On the strain along [010] under uniaxial stress required for a prescribed density of LiLa2RuO6 (P2_1/c)

The aim is to identify the strain along [010] under uniaxial stress for which LiLa2RuO6 (P2_1/c) exhibits a density of 6.310 g/cm³ within 0.004 g/cm³. The calculations employ PBE as implemented in the unnamed plane-wave code. Runs could be performed exclusively at -1.5, -0.75, 0, +0.75 and +1.5 %, and no intermediate settings were considered.

The search starts at 0 % and returns 6.330 g/cm³.

The value obtained so far is too high. Since stretching a crystal usually lowers its density, the next run used +0.75 %, which gave 6.309 g/cm³. The result agrees with the target of 6.310 g/cm³ within the tolerance, which concludes the search.